# Finding the pressure that gives InTlSe2 (I4/mcm) the wanted volume per atom

The question addressed here is at which pressure the volume per atom of InTlSe2 (I4/mcm) reaches 23.6 Å³, within 0.2 Å³, and calculations with VASP at the PBEsol level are used to answer it. Because runs can be performed only at 0, 1.5, 3, 4.5 and 6 GPa, the discussion that follows is confined to these settings.

The search begins at 0 GPa, where the result is 27.2 Å³. The result so far was too high, and since pressure lowers the volume per atom, the next run used 3 GPa, which gave 25.0 Å³.

A linear estimate based on the two latest runs gives roughly 4.9 GPa, and the calculation at the closest available setting, 4.5 GPa, returns 24.3 Å³. The last two results, joined by a straight line, point to a setting of about 6.0 GPa. The nearest one, 6 GPa, gives 23.6 Å³. This value is within the tolerance of the target, so no further runs were needed, and the search was complete after four runs.